Here we search for the pressure that brings the density of CdTe (zinc blende) to 6.21 g/cm³ within 0.03 g/cm³, using PBEsol in VASP. Our choice is restricted to 0, 1.5, 3 and 6 GPa, because these are the only settings at which a run can be done.

Our first calculation is at 0 GPa. It gives 5.82 g/cm³. The current value is too low, and since pressure raises the density, we choose 3 GPa for the next run. It yields 6.20 g/cm³. That is within the tolerance, and the search ends here.